Which of the crystals of the CsCl type has the wanted elastic constant C12

Which of these 12 crystals of the CsCl type has an elastic constant C12 of 44.17 GPa, within 6.00 GPa? The elastic constant C12 is calculated with PBE in SIESTA, one candidate at a time.

The table below lists the volume per atom of each candidate, taken from earlier calculations.

```
candidate  volume per atom (Å³)
TiZn                      15.43
CdAg                      18.87
LaAg                      27.42
TiCu                      14.56
AlCo                      11.65
CsAu                      40.62
CsF                       23.78
RbAu                      35.85
HfCo                      15.82
TiPt                      16.02
LiMg                      20.18
AlRu                      13.60
```

For crystals of the CsCl type, earlier results point to a simple pattern: the volume per atom and the elastic constant C12 tend to move in opposite directions. A larger volume per atom mostly means a lower elastic constant C12, and the choice follows from that. The first crystal calculated is HfCo. Its elastic constant C12 is 119.99 GPa. To bring the value down, a crystal with a larger volume per atom is needed. LaAg, with a volume per atom of 27.42 Å³, gives 53.14 GPa. Since the result is above the target, a crystal with a larger volume per atom comes next. RbAu, at 35.85 Å³, gives 7.04 GPa. After three runs, the search ends without a match. The results so far and the rule that guided the search point to a volume per atom between 27.42 Å³ and 35.85 Å³, but none of the untried candidates falls in that range. The closest result was that of LaAg, at 53.14 GPa.